Here we look for the strain along [11-20] under uniaxial stress at which the uniaxial stress of ZnGeO3 (R3c) equals 3.73 GPa, within 0.70 GPa, based on r2SCAN calculations in the unnamed code. Runs are available only at the following settings: -2, -1, +1 and +2 %.

A first run at +2 % yields 6.45 GPa.

Going to +1 % is the natural next step, because the value is too high and more stretching needs more tensile stress. The run at +1 % gives 3.27 GPa.

That is within the tolerance, so the search ends here.

By interpolation between the runs, 3.73 GPa exactly corresponds to about +1.14 %.